# Choosing the pressure that gives HfNb4N5 (I4/mmm) a wanted density

The question is at which pressure the density of HfNb4N5 (I4/mmm) reaches 9.699 g/cm³, within 0.020 g/cm³. Calculations with PET-OMAD-S in UPET answer it. Runs can be carried out at 0, 3, 6 and 12 GPa and at no other settings.

The search starts at 0 GPa. The result is 9.601 g/cm³.

The last value was too low. It is known that pressure raises the density. We therefore try 3 GPa. With this setting the result is 9.697 g/cm³.

The result falls inside the tolerance. The search is complete.